The task is to find the biaxial strain in the (0001) plane at which the density of SiO2 (P3_221) reaches 2.58 g/cm³, within 0.01 g/cm³, using r2SCAN calculations in VASP. The available settings were limited to -2.4, -1.2, 0, +1.2 and +2.4 %.

The first run, at 0 %, gives 2.63 g/cm³.

It is known that stretching a crystal usually lowers its density. With the current value too high, this points to +2.4 %, and the result there is 2.52 g/cm³.

Linear estimation from the last two runs gives about +1.1 %. At +1.2 %, the closest setting available, the result is 2.57 g/cm³.

This is within the tolerance, and the search ends after three runs.